For ZrTaCoSi2 (I-4m2), what biaxial strain in the (001) plane gives a density of 8.26 g/cm³ within 0.02 g/cm³? Calculations with PBE, done in VASP 6.6.1, will tell us. Keep in mind that the search is limited to the settings -3, -2, -1 and 0 %, because runs can only be carried out at these.

We begin at −2 % and obtain 8.22 g/cm³.

The result so far is too low. Since stretching a crystal usually lowers its density, the next setting should lie on the side that corrects this, so we ran −3 %, which gave 8.32 g/cm³. The target of 8.26 g/cm³ falls between the results of the neighbouring settings −3 % and −2 %. Because neither result is within the tolerance and there is nothing in between to try, the search ends here. The closest result, 8.22 g/cm³, comes from −2 %. A straight-line estimate between the two gives about −2.4 %.